Which of these 12 crystals of two elements has a density of 7.03 g/cm³, within 0.30 g/cm³? The density is calculated with optPBE-vdW in VASP, one candidate at a time. The mean atomic mass of each candidate is already known and listed below.

| candidate | mean atomic mass (u) |
|---|---|
| Cu2Pd (I4/mmm) | 77.84 |
| PbO (rock salt) | 111.60 |
| PbS2 (Fd-3m) | 90.44 |
| CdO (rock salt) | 64.20 |
| SiTe2 (Ibam) | 94.43 |
| SnO2 (C2/m) | 50.24 |
| TiPd2 (I4/mmm) | 86.90 |
| VW (Fd-3m) | 117.39 |
| Zn3Pt (P-6m2) | 97.81 |
| Mn2Al (I4/mmm) | 45.62 |
| HgF (I4/mmm) | 109.79 |
| CO (P2_13) | 14.00 |

The choice here is guided by earlier results for crystals of two elements, where a higher mean atomic mass has mostly come with a higher density.

The first crystal calculated is PbO. Its density is 10.08 g/cm³.

That is above the target. Next comes Cu2Pd, with a lower mean atomic mass of 77.84 u, and it gives 9.71 g/cm³.

Too high. Moving to a lower mean atomic mass, the next choice is SnO2 (50.24 u), which yields 5.70 g/cm³.

The last two results, joined by a straight line, suggest a mean atomic mass of about 59.39 u. Next is therefore CdO, at 64.20 u, the nearest remaining candidate, giving 7.76 g/cm³.

Here the search comes to an end. Going by the rule that guided it and the results in hand, the crystal being sought would have a mean atomic mass between 50.24 u and 64.20 u. None of the candidates still untried falls there. For reference, the closest result was 7.76 g/cm³, obtained for CdO.